Finding a chosen elastic constant C44 among crystals of space group P4/nmm

The aim is to find, among 15 crystals of space group P4/nmm, a crystal whose elastic constant C44 is 31 GPa, to within 3 GPa. Candidates are calculated one after the other using PET-OMat-S in UPET 0.3.1.

Earlier calculations already give the volume per atom for every candidate, as listed here.

| candidate | volume per atom (Å³) |
|---|---|
| LaMgBN | 15.864 |
| ZrSiS | 17.129 |
| MnPbPF | 17.341 |
| TiCuW | 14.790 |
| Ti2CoCu | 13.860 |
| ThAs2 | 24.271 |
| TaNi | 14.535 |
| NaEuInHg | 28.204 |
| CoNiPd4 | 13.935 |
| MgAgSb | 22.833 |
| ThBi2 | 32.549 |
| CrWN | 10.749 |
| LiBeSb | 17.967 |
| KNaTe | 35.853 |
| LaClO | 19.855 |

As a guide, earlier results show that crystals of space group P4/nmm with a larger volume per atom mostly have a lower elastic constant C44. The first crystal calculated is LaClO. Its elastic constant C44 is 26 GPa. To bring the value up, a crystal with a smaller volume per atom is needed. LiBeSb, with a volume per atom of 17.967 Å³, gives 20 GPa. LiBeSb breaks the rule of thumb, moving away from the target. So the volume per atom is only a rough guide, and the search goes on from here. Since the result is below the target, a crystal with a smaller volume per atom comes next. LaMgBN, at 15.864 Å³, gives 39 GPa. A linear estimate based on the last two results gives a volume per atom of about 16.749 Å³. Since ZrSiS is nearest among those left, at 17.129 Å³, it is calculated next and gives 88 GPa. Against the rule of thumb, ZrSiS ends up further from the target. Clearly the volume per atom is not the only thing that matters here, so the search continues. To bring the value down, a crystal with a larger volume per atom is needed. MnPbPF, with a volume per atom of 17.341 Å³, gives 31 GPa. This is the crystal that was being looked for, so the search ends here.